Screening films with (110) faces by electron affinity

Which of 10 films with (110) faces has an electron affinity of 4.423 eV, within 0.100 eV? Each candidate is calculated in turn. The calculations use HSE06@PBE in GPAW 26.7.0. All structures had first been relaxed with r2SCAN. The table below shows the band gap for each candidate. These values come from earlier calculations.

| candidate | crystal structure | film | band gap (eV) |
|---|---|---|---|
| GaAs(110) | zinc blende | 10.2 Å | 1.368 |
| SiC(110) | zinc blende | 4.6 Å, H-capped | 3.718 |
| SiGe(110) | zinc blende | 9.9 Å, H-capped | 1.741 |
| BeSiAs2(110) | I-42d | 15.1 Å | 1.036 |
| Cs2TlMoF6(110) | Fm-3m | 13.5 Å | 2.383 |
| MgGeP2(110) | I-42d | 6.1 Å | 1.270 |
| MgSnAs2(110) | I-42d | 4.3 Å | 1.936 |
| LiGaSe2(110) | I-42d | 8.3 Å | 3.358 |
| CaC2(110) | I4/mmm | 10.8 Å | 2.810 |
| C(110) | diamond | 13.8 Å, H-capped | 2.719 |

Among films with (110) faces, a larger band gap mostly goes with a smaller electron affinity. Earlier results show this. The choice of candidate follows from it.

The search starts with MgSnAs2(110). The result is 3.903 eV. Too low. The next pick is GaAs(110), whose band gap is smaller, at 1.368 eV. The result is 3.915 eV. The result is too low. Next comes BeSiAs2(110), with a smaller band gap of 1.036 eV. Its value is 4.470 eV. The match is found. The search ends here, after three runs.